## Progress on finding the pressure that gives Mg4CdO5 (Immm) the wanted band gap

We have been determining, by calculation with mBJ in VASP, which pressure gives Mg4CdO5 (Immm) a band gap of 4.18 eV to within 0.01 eV. Before these calculations, the crystal structures had been relaxed with PBEsol. Only the settings 0, 2, 4 and 8 GPa were available for runs, and no values between them have been computed.

We began at 0 GPa and obtained 4.07 eV.

After the first run, made at an extreme of the range, came out too low, the direction of the search was fixed, and the following run at 2 GPa produced 4.12 eV.

A linear estimate from the latest two points places the target at roughly 4.4 GPa, and the run at the nearest setting, 4 GPa, returned 4.18 eV.

The result matches the target of 4.18 eV within the tolerance, and with three runs made the search was finished.